To find the strain along the line at right angles to a shortest lattice vector under uniaxial stress that gives Sb2TeSe2 (single layer) an electron affinity of 4.50 eV (within 0.01 eV), I ran GPAW 26.7.0 with PBE at several settings. The structures were relaxed with r2SCAN before these calculations. We can only run it at 0, +0.75, +1.5 and +2.25 %.

I started at +0.75 %. That gave 4.54 eV. That is too high. One run doesn't tell which way to go, so I ran a second one at 0 %. It gave 4.50 eV. This lies within the tolerance of the target. The search took two runs.